**Setting the minimum direct gap of SrF2 (fluorite) by biaxial strain in the (110) plane**

Target: a minimum direct gap of 7.48 eV, within 0.01 eV, for SrF2 (fluorite). Setting varied: biaxial strain in the (110) plane. Method: rSCAN in Quantum ESPRESSO. Structures come from a prior relaxation with PBEsol. The accessible settings are limited to -1.2, 0, +1.2 and +2.4 %.

The first run, at +1.2 %, gives 7.58 eV. One run cannot show the direction for a value above the target. A run at 0 % is added and gives 7.68 eV.

By a linear estimate the target lies at about +2.4 %. The run at +2.4 %, the nearest setting, gives 7.48 eV. This matches the target within the tolerance. The search ends here, after three runs.